Matching a target minimum direct gap within a set of crystals of space group P6_3/mmc that contain nitrogen

Using PBE in VASP 6.6.1, we went through 9 crystals of space group P6_3/mmc that contain nitrogen one candidate at a time, looking for one with a minimum direct gap of 0.97 eV, within 0.04 eV.

Earlier calculations give the volume per atom for every candidate, as summarised in the following table.

```
candidate  volume per atom (Å³)
LuN                        15.8
GaN                        11.7
Ba3BiN                     35.5
YN                         17.2
ScN                        13.6
Hf2SN2                     14.3
Sc2GaN3                    12.9
AlN                         9.9
WN2                         9.7
```

Earlier work on crystals of space group P6_3/mmc that contain nitrogen shows that their volume per atom and minimum direct gap mostly move in opposite directions: a larger volume per atom tends to mean a smaller minimum direct gap. This informs our choice.

We begin with AlN, whose minimum direct gap comes out at 3.22 eV.

The value lies above the target, so we move to Ba3BiN, whose larger volume per atom of 35.5 Å³ should help. It gives 0.65 eV.

Being below the target, this calls for a candidate with a smaller volume per atom. YN, at 17.2 Å³, gives 0.99 eV.

The result falls within the tolerance, so this is the crystal the search was after.